# Screening crystals of space group Pm that contain nitrogen for a specified mean nearest-neighbour distance

For 10 crystals of space group Pm that contain nitrogen, the aim was to find one with a mean nearest-neighbour distance of 1.8184 Å, within 0.0100 Å. The mean nearest-neighbour distance was obtained one candidate at a time, with MACE-MPA-0+D3(BJ) in MACE 0.3.16.

The mean atomic mass is already known for every candidate and is listed below:

| candidate | mean atomic mass (u) |
|---|---|
| Y6ZnSiN8 | 46.2 |
| Na2C2SN2O | 18.3 |
| ZnAl2GeN4 | 31.0 |
| Si3Pb3N8 | 58.4 |
| Ti3Si3N8 | 24.3 |
| ZrSi2N4 | 29.1 |
| Si2GeSn3N8 | 42.6 |
| ZnAl2SnN4 | 36.8 |
| Al5Ga3In2N10 | 35.7 |
| ZnGa6SiN8 | 39.0 |

The candidates were chosen with the help of earlier results for crystals of space group Pm that contain nitrogen, in which a higher mean atomic mass mostly goes together with a larger mean nearest-neighbour distance. The first candidate taken was ZnAl2SnN4, and its mean nearest-neighbour distance came out as 1.9308 Å. To bring the result down, ZnAl2GeN4 was taken next, as its mean atomic mass of 31.0 u is lower. It gave 1.8793 Å. A linear estimate from the last two results places the target at a mean atomic mass of about 24.1 u. The nearest remaining candidate is Ti3Si3N8, at 24.3 u, which gave 1.7740 Å. A straight line through the last two results puts the target at a mean atomic mass of about 27.1 u. Of the candidates left, ZrSi2N4 comes nearest (29.1 u), and it gave 1.7959 Å. Based on the runs so far and the rule that guided them, a mean atomic mass between 29.1 u and 31.0 u would be required. None of the remaining candidates lies in that interval, so the search has been ended. ZrSi2N4 came closest, at 1.7959 Å.